Out of 16 crystals that contain chlorine, I looked for one with a volume per atom of 14.65 Å³, within 0.60 Å³. Each candidate was calculated in turn using r2SCAN+D3(BJ) in VASP.

The following table lists the known mean atomic mass of each candidate.

| candidate | structure | mean atomic mass (u) |
|---|---|---|
| LiBiSCl2 | Cmcm | 63.8 |
| Cs2SnCl6 | Fm-3m | 66.4 |
| HgCl2 | fluorite | 90.5 |
| Mg2PCl | R3m | 28.8 |
| NbAlAs2Cl2 | P2/m | 56.8 |
| ZnCd2Cl6 | P-3m1 | 55.9 |
| HfSnCl8 | P-1 | 58.1 |
| Cd3Bi2S2Cl8 | C2/m | 73.5 |
| HfCl4 | P2/c | 64.1 |
| AlCl3 | C2/m | 33.3 |
| LaCl | R-3m | 87.2 |
| MnH4SCl2O | C2 | 19.8 |
| Na2CaH2Cl2 | P4/mmm | 22.7 |
| AuCl3 | P2_1/c | 75.8 |
| HgCl | CsCl type | 118.0 |
| Cu2AsCl | P3m1 | 59.4 |

For crystals that contain chlorine, earlier results suggest that a higher mean atomic mass usually goes with a larger volume per atom. This trend helped to decide which candidate to try next.

1. First, HgCl2 was calculated, and the result is 23.80 Å³.
2. Since the result is too high, I moved to AlCl3, whose mean atomic mass is lower at 33.3 u, and this gives 21.93 Å³.
3. The value is above the target, so the next candidate has a lower mean atomic mass. This is MnH4SCl2O (19.8 u), which gives 14.64 Å³.

Since this is within the tolerance, the search ended here with the crystal that was being looked for, having needed three runs.